The aim is to find, among 15 sulfur-doped crystals that contain selenium, a crystal with a gap between filled and empty levels of 0.353 eV, allowing 0.030 eV. Calculations with PBE+D3(BJ) in GPAW are done for one candidate after another. The distance to the site's neighbours of every candidate is already known from earlier calculations and is collected below.

| candidate | crystal structure | defect | mean distance to neighbours (Å) |
|---|---|---|---|
| As2Se3 | C2/m | S-doped, cell of 30 atoms | 2.51 |
| Ga2TeSe | P-6m2 | S-doped, cell of 32 atoms | 2.39 |
| WMo3TeSe7 | Cm | S-doped, cell of 24 atoms | 2.41 |
| BiSe | P-3m1 | S-doped, cell of 36 atoms | 2.78 |
| WMo2Se6 | Cm | S-doped, cell of 27 atoms | 2.41 |
| Ga3InSe4 | P3m1 | S-doped, cell of 32 atoms | 2.40 |
| SnSe2 | CdI2 type | S-doped, cell of 27 atoms | 2.61 |
| Ga4TeSe3 | P3m1 | S-doped, cell of 32 atoms | 2.41 |
| WMoSe4 | Pmma | S-doped, cell of 24 atoms | 2.41 |
| GaInTeSe | P-6m2 | S-doped, cell of 32 atoms | 2.53 |
| Ga4Te3Se | P3m1 | S-doped, cell of 32 atoms | 2.45 |
| ZrHf2Se6 | P-3m1 | S-doped, cell of 36 atoms | 2.55 |
| Bi4Se3 | R-3m | S-doped, cell of 28 atoms | 2.79 |
| WSe2 | P6_3/mmc | S-doped, cell of 24 atoms | 2.41 |
| ZrSn3Se8 | P-3m1 | S-doped, cell of 36 atoms | 2.59 |

The choice of candidates is guided by earlier results for sulfur-doped crystals that contain selenium, in which a larger distance to the site's neighbours usually came with a smaller gap between filled and empty levels.

The first candidate is S-doped Ga3InSe4, and its gap between filled and empty levels comes out as 0.593 eV. Since the value is too high, we move to a crystal with a larger distance to the site's neighbours, namely S-doped As2Se3 at 2.51 Å. Its result is 0.595 eV. The result for S-doped As2Se3 moved away from the target, against the rule of thumb, so the distance to the site's neighbours is evidently not all that matters. The search continues. As the value is too high, the next candidate should have a larger distance to the site's neighbours. For S-doped SnSe2, with 2.61 Å, the calculation gives 0.364 eV. Since this result falls within the tolerance, this is the crystal that was sought, found after three runs.